A search was made for the biaxial strain in the (001) plane at which the volume per atom of PbTiO3 (I4/m) equals 14.93 Å³ to within 0.03 Å³, using PBE as implemented in VASP 6.6.1. Calculations are available only at -1.5, -0.75, 0, +0.75 and +1.5 %, so the search is confined to these settings.

The first calculation, at +0.75 %, gives 15.44 Å³. Because stretching a crystal usually gives it more volume, a result that is too high points to the side of the range where 0 % lies, and the run at that setting gave 15.27 Å³. A straight line through the last two results reaches the target at about -1.50 %. The nearest available setting is -1.5 %, which gives 14.93 Å³. This is close enough to the target of 14.93 Å³, and the search ended after three runs.